Candidates: 8 crystals of 5 elements. Target: a band gap of 3.956 eV, within 0.100 eV. Method HSEsol, code unnamed, one candidate per run. Before these calculations, all structures were relaxed with r2SCAN.

The following table gives the known mean atomic mass of every candidate.

| candidate | structure | mean atomic mass (u) |
|---|---|---|
| BaSrTiPbO6 | Pmm2 | 58 |
| BaSrHfTiO6 | F-43m | 55 |
| YSc8Ga2InN12 | C2/m | 36 |
| BaSrZrTiO6 | Pmm2 | 46 |
| LiTiSnBiO6 | R3 | 48 |
| Y2Sc2Ga2InN7 | Imm2 | 44 |
| YScTaNbO8 | P2 | 45 |
| BaSrHfSnO6 | F-43m | 62 |

Earlier results for crystals of 5 elements show that those with a higher mean atomic mass mostly have a larger band gap. This guides the choice. The search starts with YSc8Ga2InN12, which gives 1.429 eV. Too low. The next choice is LiTiSnBiO6, whose mean atomic mass is higher at 48 u. It yields 3.409 eV. The result falls short of the target. Next is a crystal with a higher mean atomic mass, BaSrHfTiO6 (55 u), which gives 3.984 eV. This crystal meets the criterion, so no further candidates are checked.